Among 12 crystals of space group Cm that contain sulfur, we look for one whose formation energy lies within 0.03 eV/atom of −0.26 eV/atom. The calculations use MACE at the MACE-MPA-0 level, one candidate at a time.

Earlier calculations give the following values of volume per atom for the candidates.

\begin{tabular}{lr}
\hline
candidate & volume per atom (Å³) \\
\hline
Cu4SeSO10 & 12.96 \\
CdSiGe2S5 & 21.91 \\
In4TeSe2S & 30.40 \\
CsCuH4SO5 & 13.97 \\
GeBi2Te2S2 & 31.20 \\
Cd2SeS & 28.21 \\
Pb2Sb2Te3S2 & 33.75 \\
Ge2Sb2Te3S2 & 29.78 \\
Zn3SeS2 & 21.41 \\
TiSn3Se2S6 & 23.87 \\
AlGaIn2S6 & 21.70 \\
Sn2Sb2Te3S2 & 32.34 \\
\hline
\end{tabular}

In earlier results for crystals of space group Cm that contain sulfur, crystals whose volume per atom is larger mostly have a formation energy that is higher as well. This trend steers the search.

For the first candidate, AlGaIn2S6, the result is −0.66 eV/atom. Too low. The next choice is In4TeSe2S, whose volume per atom of 30.40 Å³ is larger, and it yields −0.40 eV/atom. The result lies below the target. We therefore move to a larger volume per atom and try Pb2Sb2Te3S2 (33.75 Å³), which gives −0.24 eV/atom. This crystal meets the target of −0.26 eV/atom, which concludes the search after three runs.